Which of 14 crystals of the Cu3Au type has a density of 3.608 g/cm³, within 0.600 g/cm³? The density is calculated with PBE in VASP, one candidate at a time.

The table lists the known mean atomic mass of every candidate.

\begin{tabular}{lr}
\hline
candidate & mean atomic mass (u) \\
\hline
SnO3 & 41.7 \\
Pt3Se & 166.1 \\
TiW3 & 149.8 \\
TiRh3 & 89.1 \\
IrBi3 & 204.8 \\
LiS3 & 25.8 \\
CsAl3 & 53.5 \\
ReSb3 & 137.9 \\
RuSi3 & 46.3 \\
TaI3 & 140.4 \\
Mn3O & 45.2 \\
HfPb3 & 200.0 \\
Mg3Be & 20.5 \\
AlOs3 & 149.4 \\
\hline
\end{tabular}

Earlier results for crystals of the Cu3Au type show that those with a higher mean atomic mass mostly have a higher density. This guides the choice.

The first result, for TaI3, is 8.085 g/cm³. This is above the target. A candidate with a lower mean atomic mass should help, and CsAl3 has one, at 53.5 u. Its result is 3.195 g/cm³. Being close enough to 3.608 g/cm³, this crystal ends the search.